Among 8 crystals that contain indium, a crystal with a Debye temperature of 257.12 K (tolerance 7.00 K) was sought. Each candidate was calculated in turn with PBEsol in VASP 6.6.1. From earlier calculations, the volume per atom was available for every candidate:

| candidate | structure | volume per atom (Å³) |
|---|---|---|
| In6SbAs2P3 | P-4m2 | 27.773 |
| AlIn3As4 | P-4m2 | 26.767 |
| ScAl2InN4 | P2/m | 10.083 |
| Mg3In | P6_3/mmc | 22.035 |
| InBAs2 | R3m | 20.413 |
| In2Te3 | Imm2 | 35.062 |
| AgInTe2 | I-42d | 33.007 |
| GaInAg2O4 | P2/m | 13.246 |

The choice was guided by earlier results for crystals that contain indium, among which a larger volume per atom mostly went with a lower Debye temperature. The first candidate was ScAl2InN4, with a Debye temperature of 784.19 K. To bring the value down, a larger volume per atom was needed. AgInTe2, at 33.007 Å³, was calculated and returned 161.55 K. The last two results, joined by a straight line, indicated a volume per atom of roughly 29.488 Å³. The next candidate was In6SbAs2P3 (27.773 Å³), giving 248.87 K. A straight-line estimate through the two latest results pointed to a volume per atom near 27.278 Å³. Among the candidates left, AlIn3As4 (26.767 Å³) was closest. Its result was 260.40 K. The result met the target of 257.12 K within the tolerance, so this was the crystal being sought.